At which biaxial strain in the (11-20) plane does the density of MgZnO2 (P3m1) reach 4.252 g/cm³, within 0.007 g/cm³? Calculations with rigid-ion Morse in LAMMPS should answer this. Only a fixed set of settings can be run here: 0, +1, +2 and +3 %.

At +3 %, the result is 4.155 g/cm³. The value so far is too low. Since stretching a crystal usually lowers its density, the next setting to try is +2 %. It gives 4.195 g/cm³. Drawing a straight line through the last two results gives roughly +0.6 %. The nearest setting we can use is +1 %, and it gives 4.231 g/cm³. The last two runs, joined by a straight line, point to about +0.4 %. So the next run is at 0 %, the nearest setting available, and it gives 4.265 g/cm³. No setting meets the target. 0 % and +1 % are neighbours, and 4.252 g/cm³ lies between their results, but neither is within the tolerance. The closest is 0 %, at 4.265 g/cm³. A straight line between the two reaches 4.252 g/cm³ at about +0.4 %.